For GaAl3N4 (Cm), the biaxial strain in the (001) plane is varied until the minimum direct gap is 3.484 eV within 0.010 eV. Each run is a PBEsol calculation in VASP 6.6.1. Possible settings: -2.25, -1.5, -0.75 and 0 % only.

A first calculation at -1.5 % yields 3.568 eV. Too high, with no direction known from one run. Second run at 0 %: 3.456 eV. Target bracketed by -1.5 % and 0 %. Next run at -0.75 %, between them: 3.519 eV. Neither -0.75 % nor 0 % is within the tolerance, although 3.484 eV falls between their results and no available setting lies between them. Best: 0 %, 3.456 eV. Interpolating linearly gives about -0.33 %.